We look for the biaxial strain in the (010) plane that brings the density of B6PN5 (Cm) to 3.247 g/cm³, to within 0.010 g/cm³, calculating with r2SCAN in the unnamed plane-wave code. The settings available for the runs were -2, -1, 0, +1 and +2 %, and no others.

The search begins at 0 %, with a result of 3.367 g/cm³. The value so far is too high. Since stretching a crystal usually lowers its density, the next setting should lie on the side that corrects this, so we try +2 %, which gives 3.251 g/cm³. That is close enough to the target of 3.247 g/cm³, and the search stops after two runs.